At which biaxial strain in the (0001) plane does the volume per atom of Ge3N4 (P6_3/m) come to 12.19 Å³, within 0.02 Å³? This is determined by calculations with PET-OMAD-S in UPET. The search is confined to -1, -0.5, 0, +0.5 and +1 %, since runs are possible at these settings only.

The initial calculation is made at 0 % and returns 12.37 Å³. The result so far is too high, and stretching a crystal usually gives it more volume. On that basis the search continues with −0.5 %, which returns 12.27 Å³. The last two runs, joined by a straight line, point to roughly −0.90 %. Run at −1 %: 12.18 Å³. That meets the target of 12.19 Å³ within the set tolerance, so no further runs are needed.